We sought, among 9 crystals of space group Cm, one with a Young's modulus of 102 GPa, within 6 GPa. The Young's modulus was calculated for one candidate at a time, using SevenNet-l3i5 in SevenNet. Earlier calculations provide the mean nearest-neighbour distance for every candidate, as given below.

```
candidate    mean nearest-neighbour distance (Å)
Al6PN5                                    1.9378
ScZn2Al3O8                                1.9155
W3GeSn2O15                                1.9332
LuZrAuPt3                                 2.8457
BiSb5As6                                  2.6843
LaScTa2O8                                 1.9933
Ga2Pd3Sn2                                 2.6260
GdAlGa2O6                                 1.8859
Mg3Pb3Se2S4                               2.7374
```

Among crystals of space group Cm, a larger mean nearest-neighbour distance has mostly gone with a lower Young's modulus in earlier results. The search was guided by this relation.

1. With Ga2Pd3Sn2 as the first candidate, the Young's modulus is 44 GPa.
2. Being too low, the value calls for a smaller mean nearest-neighbour distance. For LaScTa2O8, with 1.9933 Å, the result is 105 GPa.

Since its value matches the target of 102 GPa within the tolerance, this crystal is the one that was looked for.